Calculations with PBEsol in VASP 6.6.1 are used to find at which biaxial strain in the (001) plane the density of W2Si3C5 (I-4m2) comes to 7.54 g/cm³, within 0.02 g/cm³. Runs could be performed at -3, -2, -1 and 0 % and at no other settings.

A first calculation at -3 % gives 7.74 g/cm³. The value so far was too high. Since stretching a crystal usually lowers its density, the next run moved to -1 %, which gave 7.57 g/cm³. Further along, at 0 %, the value becomes 7.48 g/cm³, the previous step having been too short. Between -1 % and 0 %, which are neighbours among the available settings, the target of 7.54 g/cm³ is crossed, yet both results miss the tolerance. Of these, -1 % comes closest at 7.57 g/cm³. Linear interpolation places the target near -0.7 %.